The question here: at what thickness of a film with (100) faces does the density of states near the Fermi level of ZrSi (Pnma) reach 0.52 states/eV per atom, within 0.01 states/eV per atom? We answer it with PBEsol calculations in the unnamed plane-wave code. Keep in mind that the runs are limited to 3.5, 6.9, 10.4 and 13.9 Å.

A first run at 3.5 Å comes out at 0.92 states/eV per atom. We started at the edge of the range and landed too high. From here the search can only go one way, so we try 10.4 Å. This gives 0.54 states/eV per atom. The direction was right, but we are not there yet. At 13.9 Å, further on, we get 0.52 states/eV per atom. This lands close enough to 0.52 states/eV per atom, and we stop.